**Maximum zone-centre phonon frequency without LO shift among crystals that contain potassium**

We look for a crystal with a maximum zone-centre phonon frequency without LO shift of 256.7 cm⁻¹, allowing 30.0 cm⁻¹. There are 14 candidates, all crystals that contain potassium. The calculations use PET-MAD-S 1.6 in UPET, one candidate at a time. Each candidate's mean atomic mass is known in advance. It is given below.

```json
[
  {"candidate": "K2SnPbH6", "structure": "P4/mmm", "mean atomic mass (u)": 41.0},
  {"candidate": "KTiCuN2", "structure": "P-4m2", "mean atomic mass (u)": 35.7},
  {"candidate": "K6I3N", "structure": "Fm-3m", "mean atomic mass (u)": 62.9},
  {"candidate": "K5PS4Cl2", "structure": "Amm2", "mean atomic mass (u)": 35.5},
  {"candidate": "KBr2Cl", "structure": "P4/mmm", "mean atomic mass (u)": 58.6},
  {"candidate": "KIn3Sb2Te2", "structure": "P-4m2", "mean atomic mass (u)": 110.3},
  {"candidate": "KTiPBr2", "structure": "P-6m2", "mean atomic mass (u)": 55.5},
  {"candidate": "KSr2AsCl2", "structure": "P-6m2", "mean atomic mass (u)": 60.0},
  {"candidate": "K2IBr", "structure": "P4/mmm", "mean atomic mass (u)": 71.2},
  {"candidate": "K2ZnCdP2", "structure": "P-6m2", "mean atomic mass (u)": 53.0},
  {"candidate": "KBeN", "structure": "Cmce", "mean atomic mass (u)": 20.7},
  {"candidate": "K2S3", "structure": "Cmc2_1", "mean atomic mass (u)": 34.9},
  {"candidate": "K2SnI4BrCl", "structure": "I4mm", "mean atomic mass (u)": 91.1},
  {"candidate": "KTlBr2", "structure": "P-3m1", "mean atomic mass (u)": 100.8}
]
```

We choose by mean atomic mass. For crystals that contain potassium, a higher mean atomic mass has mostly gone with a lower maximum zone-centre phonon frequency without LO shift.

The first candidate is K2IBr. Its maximum zone-centre phonon frequency without LO shift comes out as 140.4 cm⁻¹.

The value is too low. A lower mean atomic mass should help, so we try KSr2AsCl2 (60.0 u). It gives 206.5 cm⁻¹.

Linear estimate for the mean atomic mass: about 51.5 u. Nearest remaining candidate: K2ZnCdP2, with 53.0 u. Result: 321.7 cm⁻¹.

A straight line through the last two results puts the target at a mean atomic mass of about 56.9 u. Of those left, KTiPBr2 comes nearest, with 55.5 u. It gives 342.8 cm⁻¹.

This is further from the target, not closer. So the mean atomic mass is not the only factor. We go on with the search after KTiPBr2. To lower the result, we chose KBr2Cl, whose mean atomic mass is higher (58.6 u). This gives 273.0 cm⁻¹.

This is the crystal we were looking for.